The question is at which share of Hg replaced by Pb the mean nearest-neighbour distance of HgSe (zinc blende) reaches 2.760 Å, within 0.010 Å. Calculations with r2SCAN in the unnamed code answer it. Calculations are available only at 0, 25, 50, 75 and 100 %, so the answer must be chosen from these settings.

The search begins at 100 % with a value of 2.965 Å. The opening run, at the outermost setting, returned a value that is too high. The remaining candidates all lie on one side of it, so 75 % follows, with a result of 2.804 Å. Still short of the target, the search continues in the same direction at 50 %, which yields 2.763 Å. This meets the target of 2.760 Å within the tolerance, and no further runs are needed.